We search for the strain along [010] under uniaxial stress that brings the mean nearest-neighbour distance of Nb7V (P2/m) to 2.772 Å within 0.001 Å, using GFN1-xTB in tblite. The available runs cover 0, +0.8, +1.6 and +2.4 % and no settings in between.

We start at 0 % and obtain 2.758 Å. The current result is too low, and stretching a crystal usually moves its atoms apart. The search therefore tries +0.8 % next and obtains 2.763 Å.

A linear estimate from the last two results points to roughly +2.24 %, so the next run goes to +2.4 %, the closest available setting, and returns 2.772 Å. This is close enough to 2.772 Å to meet the tolerance, so no further runs follow.